Out of 12 crystals of two elements, we look for one with a volume per atom of 44.9 Å³, within 0.8 Å³, and compute the volume per atom one candidate at a time with PBEsol in VASP. The mean atomic mass is known for each crystal, and we list it below:

```
candidate,structure,mean atomic mass (u)
VH,rock salt,26.0
CdAs2,I4_122,87.4
MgH2,rutile,8.8
MnSi,zinc blende,41.5
SnTe2,P6_3/mmc,124.6
MnAs,zinc blende,64.9
BiTe,zinc blende,168.3
PbSe,NiAs type,143.1
AlNi3,R-3m,50.8
BaSn5,P6/mmm,121.8
SbAs,R3m,98.3
MoBi,WC type,152.5
```

Earlier results for crystals of two elements show that those with a higher mean atomic mass mostly have a larger volume per atom. We use that to pick which candidate to try.

We begin with MnAs and get 20.9 Å³. That lands too low. We choose BiTe, which has a higher mean atomic mass of 168.3 u, and get 45.1 Å³. Here we find it: this is the crystal we are after.